Problem: at which biaxial strain in the (0001) plane does the in-plane stress of GaAlAs2 (P3m1) reach 3.1 GPa, within 0.3 GPa? We answer this with PBEsol calculations in VASP 6.6.1. Calculations are available only at the following settings: -2, -1, +1 and +2 %.

At -1 %, the first result is -1.7 GPa. The value so far is too low. Because more stretching needs more tensile stress, the next setting should lie on the side this indicates, so we try +1 %. It gives 1.6 GPa. A straight line through the last two runs reaches the target at about +1.9 %. The nearest available setting is +2 %, which gives 3.0 GPa. With 3.0 GPa at +2 %, the target is met. In total, three runs were needed.